Calculations with PBEsol (unnamed code) are used to find the uniaxial strain along z that brings the energy above the undeformed crystal of Al2O3 (corundum) to 11 meV/atom, within 1 meV/atom. Calculations are available only at the following settings: +0.75, +1.5, +2.25 and +3 %.

Starting at +0.75 %, the calculation returns 1 meV/atom. It is known that the energy rises as the crystal is deformed further. As the value so far is too low, the search moves to +1.5 %, which gives 3 meV/atom. Proceeding in the same direction to +2.25 % gives 6 meV/atom. The change was in the right direction but insufficient. Continuing to +3 % gives 11 meV/atom. This meets the target of 11 meV/atom within tolerance, and the search stops.